### Finding the pressure that gives Mg2SiSnN4 (C2) a chosen band gap

At which pressure does the band gap of Mg2SiSnN4 (C2) come to 2.467 eV, within 0.020 eV? We determine this with PBE in VASP. Only the settings 0, 4, 8, 12 and 16 GPa are open to calculation.

Our first run uses 0 GPa and returns 2.082 eV. A first result below the target at the outermost setting leaves only one direction open. The search therefore turns to 4 GPa and finds 2.222 eV.

From a linear estimate through the last two runs, the target lies at about 11.0 GPa. The closest setting we can use is 12 GPa, which gives 2.466 eV. This lies within the tolerance of the target, so the search ends.